## Search over biaxial strain in the (10-10) plane for a chosen volume per atom of Ti4AlCdC2 (P-6m2)

Using PET-OMAD-S in UPET, I search for the biaxial strain in the (10-10) plane that gives Ti4AlCdC2 (P-6m2) a volume per atom of 13.728 Å³, with a tolerance of 0.030 Å³. In this workflow I am limited to the settings -1.6, -0.8, 0, +0.8 and +1.6 %.

The first run, at 0 %, gives 14.072 Å³. The value so far is too high. Since stretching a crystal usually gives it more volume, I moved to -0.8 %, which gave 13.902 Å³. A linear estimate from the last two runs puts the target near -1.62 %, so I run at -1.6 %, the closest setting available. It gives 13.744 Å³. That is within the tolerance, so the search stops here.